For WTeSe (single layer), the maximum zone-centre vibration frequency depends on the share of W replaced by Mo. Using PBE in CP2K, we search for the share of W replaced by Mo that gives 305.7 cm⁻¹, within 2.0 cm⁻¹. Consider only 0, 33.3, 66.7 and 100 %, since runs at any other setting are not possible here.

The first run, at 100 %, gives 313.2 cm⁻¹.

The first value is too high, and it was obtained at an end of the range. Only one direction is left. Setting 66.7 % gives 306.8 cm⁻¹. The result is within the tolerance of the target value, so no further run is needed. The search took two runs.